We looked for the pressure that brings the lattice parameter c of CdHgTeS (R3m) to 21.0022 Å (tolerance 0.0080 Å), calculating with PBEsol+D3 in SIESTA. Only 0, 0.5, 1 and 1.5 GPa can be used as settings for the runs.

The run at 0 GPa comes out at 21.1745 Å. Pressure usually shortens the lattice parameters, as is well established. With the value too high, the search moves to 1 GPa and obtains 21.0603 Å. Drawing a straight line through the last two results suggests about 1.51 GPa. The nearest setting we can use is 1.5 GPa, giving 21.0046 Å. This is close enough to 21.0022 Å, and the search ends after three runs.